Searching among crystals that contain selenium for a target band gap

Using LDA in VASP 6.6.1, we calculate the band gap of 11 crystals that contain selenium one by one until a value of 0.480 eV, within 0.040 eV, is found.

Earlier calculations provide the formation energy for every candidate. These values are collected below.

```json
[
  {"candidate": "GeBi2Te2Se2", "structure": "Imm2", "formation energy (eV/atom)": -0.1151},
  {"candidate": "TiPbSeO2", "structure": "P4/mmm", "formation energy (eV/atom)": -1.8239},
  {"candidate": "Pb4Te3Se", "structure": "R-3m", "formation energy (eV/atom)": -0.4026},
  {"candidate": "Zn2InAgSe4", "structure": "Pm", "formation energy (eV/atom)": -0.4629},
  {"candidate": "Cu2TeSe", "structure": "P3m1", "formation energy (eV/atom)": -0.0354},
  {"candidate": "Al4TeSe2S", "structure": "P3m1", "formation energy (eV/atom)": -0.6169},
  {"candidate": "ThSe3", "structure": "P2_1/m", "formation energy (eV/atom)": -1.3292},
  {"candidate": "ZnCd3TeSe3", "structure": "R3m", "formation energy (eV/atom)": -0.4977},
  {"candidate": "Cd4HgSeS4", "structure": "I-4m2", "formation energy (eV/atom)": -0.5573},
  {"candidate": "K2Ge2Se5", "structure": "C2/c", "formation energy (eV/atom)": -0.6479},
  {"candidate": "Ga4Se3S", "structure": "P3m1", "formation energy (eV/atom)": -0.5808}
]
```

In crystals that contain selenium, as earlier results show, those with a higher formation energy mostly have a smaller band gap. The search is directed accordingly.

For Al4TeSe2S, the first candidate, the band gap comes out as 0.597 eV. Since the result is too high, the next candidate should have a higher formation energy. We choose Zn2InAgSe4, with −0.4629 eV/atom, and obtain 0.000 eV. The last two results define a straight line that reaches the target at a formation energy of about −0.5867 eV/atom. The nearest candidate still available is Ga4Se3S, with −0.5808 eV/atom, and its result is 0.920 eV. From the last two results, a linear estimate suggests a formation energy of about −0.5244 eV/atom. We therefore calculate ZnCd3TeSe3, whose formation energy of −0.4977 eV/atom is the closest left, and obtain 0.476 eV. This crystal is therefore the one that was sought, and the search ends after four runs.